Finding the share of Li replaced by Na at which Li8HfO6 (R-3) reaches a given volume per atom

The volume per atom of Li8HfO6 (R-3) depends on the share of Li replaced by Na. We seek the setting that gives 11.766 Å³, within 0.100 Å³, using calculations with PBEsol in VASP 6.6.1. Calculations are available only at the following settings: 0, 12.5, 62.5, 75 and 100 %.

Starting at 0 %, we obtain 8.737 Å³. The first run was placed at one end of the range of settings, and its result came out too low. Only settings on one side are left to try, so the search moves to 12.5 %, which gives 9.445 Å³.

A straight line through the last two runs reaches the target at about 53 %. The nearest available setting is 62.5 %, which gives 11.755 Å³. This lies within the tolerance of the target, and the search ends here after three runs.

The runs described above are collected in the following table, in the order in which they were carried out.

```
share replaced (%)  volume per atom (Å³)
0                                  8.737
12.5                               9.445
62.5                              11.755
```